We have 14 crystals that contain cobalt and want one whose longitudinal speed of sound is 6.683 km/s, plus or minus 0.100 km/s. One candidate at a time, we calculate it with SevenNet-l3i5 in SevenNet. So before starting, here is the mean nearest-neighbour distance of each candidate, as found in earlier calculations.

| candidate | structure | mean nearest-neighbour distance (Å) |
|---|---|---|
| CoSn | CsCl type | 2.7324 |
| AlCoAg | R3m | 2.5396 |
| FeCo2Si6 | P-3m1 | 2.3112 |
| Co3Ru4 | R-3m | 2.5861 |
| CrFeCo6Si8 | R3 | 2.3122 |
| MnCoB8 | P2/m | 1.7787 |
| AlCoCuIr | P3m1 | 2.5417 |
| Hf3Co2Ge3 | Cmcm | 2.5168 |
| Zr3Co3Si2Ge | P-6 | 2.5294 |
| CoAgAs2 | P-3m1 | 2.4693 |
| AlCo | CsCl type | 2.4721 |
| CoNiPt | P3m1 | 2.5398 |
| CoNi2Rh | C2/m | 2.4911 |
| CoIrSi | P6_3/mmc | 2.4248 |

The choice is guided by earlier results for crystals that contain cobalt, in which a larger mean nearest-neighbour distance mostly came with a lower longitudinal speed of sound. For the first run we take AlCoCuIr and get 5.052 km/s. We're under the target, so the next candidate should have a smaller mean nearest-neighbour distance. FeCo2Si6 has 2.3112 Å, and it comes out at 6.605 km/s. Since the result is within the tolerance of the target value, this is the crystal we wanted.